The aim is to find the biaxial strain in the (001) plane at which the density of SrTiO3 (cubic perovskite) reaches 5.014 g/cm³, within 0.010 g/cm³. Calculations with PBE in Quantum ESPRESSO answer this. The calculations are available only at the following settings: -1, 0, +1 and +2 %.

Starting at +1 %, the calculation returns 4.942 g/cm³. It is known that stretching a crystal usually lowers its density. With the current value too low, this fixes the side on which the next setting lies. The run at -1 % gave 5.080 g/cm³. The last two runs suggest, by a linear estimate, a setting of about 0.0 %. The closest available one is 0 %. It gives 5.011 g/cm³. With this result, the target of 5.014 g/cm³ is met within the tolerance. The search is complete.

The complete set of runs is given below in the order of execution.

```
strain (%)  density (g/cm³)
1                     4.942
-1                    5.080
0                     5.011
```